The search covers 12 sheets that contain tin. Target: an effective hole mass of 0.328 mₑ, within 0.020 mₑ. Each run is one PBEsol calculation in GPAW for one candidate.

We already know the minimum direct gap of every candidate from earlier calculations. Here they are.

| candidate | minimum direct gap (eV) |
|---|---|
| Sn4SeS7 | 1.4 |
| ZrTiSn2Se8 | 0.5 |
| HfSn3S8 | 1.3 |
| TiSn3S8 | 0.9 |
| Ge5SnSe3S3 | 1.1 |
| GeSnS4 | 1.1 |
| SnPHS3 | 2.2 |
| Hf2SnS6 | 1.5 |
| CdSnS2 | 2.1 |
| Ge5SnSe3O3 | 1.7 |
| Ge5SnTe3Se3 | 0.7 |
| GeSnPCl | 1.3 |

We use a trend from earlier results. In sheets that contain tin, the effective hole mass is mostly larger when the minimum direct gap is larger.

The first candidate is Ge5SnTe3Se3. Its effective hole mass comes out at 0.151 mₑ.

Too low. We move to a larger minimum direct gap and pick Ge5SnSe3S3, whose minimum direct gap is 1.1 eV. This gives 0.170 mₑ.

The result is below the target. Next: a crystal with a larger minimum direct gap, namely Hf2SnS6 (1.5 eV). Result: 0.393 mₑ.

A straight line through the last two results puts the target at a minimum direct gap of about 1.4 eV. Of the remaining candidates, Sn4SeS7 comes nearest (1.4 eV). It gives 0.469 mₑ.

Sn4SeS7 breaks the rule of thumb. Its result moved away from the target. Clearly minimum direct gap is not the only factor. We go on. Since the result is too high, we choose a crystal with a smaller minimum direct gap. This is HfSn3S8, at 1.3 eV. Its result is 0.341 mₑ.

The result is within the tolerance of the target. We have found the crystal.